Among 9 crystals that contain zinc, one is sought whose band gap is 0.763 eV, within 0.090 eV. Each candidate is calculated in turn, using PBE+D3 in SIESTA. Below, the formation energy of each candidate is given. All values stem from earlier calculations.

| candidate | structure | formation energy (eV/atom) |
|---|---|---|
| ZnCdSiO4 | Imma | −1.826 |
| ZnCdP2O6 | R3 | −1.529 |
| Zn3Cd4Te6Se | Cm | −0.360 |
| Zn2HgS3 | P6_3mc | −0.784 |
| MgZnSe2 | Cm | −0.955 |
| Ba2ZnHgO4 | P4/mmm | −1.869 |
| MgZnSi2O6 | R3 | −2.612 |
| ZnCdTe2 | P3m1 | −0.308 |
| MgZnSiO4 | Imma | −2.420 |

Earlier results for crystals that contain zinc show that those with a higher formation energy mostly have a smaller band gap. This guides the choice.

The first calculation is for Zn2HgS3. Its band gap is 0.927 eV.

The result is too high. The next candidate is Zn3Cd4Te6Se, with a higher formation energy of −0.360 eV/atom. It gives 0.839 eV.

This crystal fits. Two runs were made in all.